Suppose we need a crystal with a formation energy of 0.099 eV/atom, within 0.010 eV/atom, from a set of 8 crystals of space group Amm2 that contain carbon. Calculations with PBEsol in ABINIT 10.8.3 are done for one candidate after another.

Below we list the mean atomic mass of all candidates, which is already known.

| candidate | mean atomic mass (u) |
|---|---|
| Si15C | 27.08 |
| Si3SnC4 | 31.38 |
| Nb2Si2Ge3C | 58.99 |
| Si2Ge3Pb2C | 87.56 |
| Si2Ge3Sn2C | 65.44 |
| Si3PbC4 | 42.44 |
| Si3GeC4 | 25.62 |
| Hf2Si2Ge3C | 80.38 |

Earlier results for crystals of space group Amm2 that contain carbon show that those with a higher mean atomic mass mostly have a higher formation energy. This guides the choice of the next candidate.

The search opens with Si3GeC4, whose formation energy is -0.110 eV/atom.

The value lies below the target, so the next candidate should have a higher mean atomic mass. We choose Nb2Si2Ge3C (58.99 u) and obtain 0.464 eV/atom.

From a linear estimate based on the last two candidates, a mean atomic mass of about 37.77 u should meet the target. The nearest remaining crystal is Si3PbC4, with 42.44 u, and its result is 0.334 eV/atom.

Being above the target, this points to a lower mean atomic mass, so we try Si15C at 27.08 u. It yields 0.093 eV/atom.

This is the crystal that was sought, so the search ends here.